# Finding the pressure that gives CuI (zinc blende) the minimum direct gap we want

The question here is simple: which pressure gives CuI (zinc blende) a minimum direct gap of 1.20 eV, to within 0.03 eV? We answer it step by step with PBE calculations in VASP 6.6.1. Only the following settings are available for the runs: 0, 2, 4 and 8 GPa.

At 0 GPa, the first run comes out at 1.12 eV.

Because the first run was already at an extreme setting and came out too low, only settings in the other direction remain. We therefore move to 2 GPa, which gives 1.25 eV. So no available setting is close enough. The target of 1.20 eV lies between the results of the neighbouring settings 0 GPa and 2 GPa, both outside the tolerance. We report 2 GPa as the closest, with 1.25 eV, and note that a straight line between the two results reaches the target at about 1.2 GPa.